### ScPb2SbO6 (Imm2): reaching a target minimum direct gap by varying the biaxial strain in the (100) plane

The question here is at which biaxial strain in the (100) plane the minimum direct gap of ScPb2SbO6 (Imm2) reaches 2.907 eV, within 0.006 eV. Calculations with AM05 in VASP 6.6.1 answer it. The crystal structures themselves had been relaxed beforehand with a different method, PBE. Since the calculations can only be done at -2.4, -1.6, -0.8 and 0 %, the question really comes down to which of these settings gets closest.

At 0 %, the starting point, the result is 2.922 eV.

Starting at an extreme setting has a useful consequence here: the value was too high, so every remaining candidate lies on the same side. The next run used −1.6 % and returned 2.850 eV.

The target lies between the results at −1.6 % and 0 %, so the next run is at −0.8 %, between the two. It gives 2.907 eV.

That is close enough to 2.907 eV, so no further runs were needed.

So you can follow the steps, I have put all the runs in a table in the order they were made.

```
strain (%)  minimum direct gap (eV)
0                             2.922
−1.6                          2.850
−0.8                          2.907
```